Exercise: screening crystals of space group P-3m1 for a chosen volume per atom

Among 8 crystals of space group P-3m1, which one has a volume per atom of 14.1 Å³, within 0.4 Å³? I find out with rev-vdW-DF2 calculations in VASP, one crystal at a time. Below is the mean atomic mass of all candidates, known before the search.

```
candidate  mean atomic mass (u)
Ga2Pb2S5                     79
TiAs2O6F2                    30
Ga2Sn2S5                     60
W2Te3S                      130
Ga2Ge2S5                     49
Mg2Sb2O5                     41
GeSb4Se4                     97
TiPtSe2S2                    78
```

In earlier results for crystals of space group P-3m1, the mean atomic mass and the volume per atom mostly rise together: a higher mean atomic mass usually means a larger volume per atom. I let this guide the search.

My first calculation is for W2Te3S, which gives 23.4 Å³.

Since the value is too high, I move to Ga2Sn2S5, whose mean atomic mass is lower at 60 u. The result is 21.1 Å³.

This is too high, so I take a crystal with a lower mean atomic mass next: TiAs2O6F2, whose mean atomic mass is 30 u. It gives 14.2 Å³.

With this result I have found the crystal I was looking for.